Using AM05 in VASP, we calculate the band gap of one candidate at a time, looking among 12 crystals that contain aluminium for one that gives 5.79 eV within 0.20 eV. The geometry of each crystal comes from an earlier relaxation with PBE, a separate method. Before starting, it helps to list what we already know: the mean atomic mass of every candidate.

```
candidate,structure,mean atomic mass (u)
Al3CoCuRu,Amm2,50.7
Al3Ni9C,P4/mmm,47.8
TaAlO4,I4_1md,45.3
Ti4Al3Ga,Pmmm,42.8
LaYAl2O6,R32,37.8
AlGa4Sb3AsP,P1,77.7
ScAl2In3N6,P31m,44.0
AlIn2N3,P3m1,49.8
AlGa2N3,P6_3mc,34.7
Al2O3,R-3c,20.4
AlGa5P6,Cm,46.8
AlGaIn6Sb4As4,Pm,98.3
```

Earlier results for crystals that contain aluminium show that those with a higher mean atomic mass mostly have a smaller band gap. We can use this to guide our choice.

To begin, we take AlGa5P6, which gives 1.62 eV. We are below the target, so we go to Al2O3, whose mean atomic mass of 20.4 u is lower. This gives 5.80 eV. After two runs, we have our answer: Al2O3, with 5.80 eV, meets the target of 5.79 eV.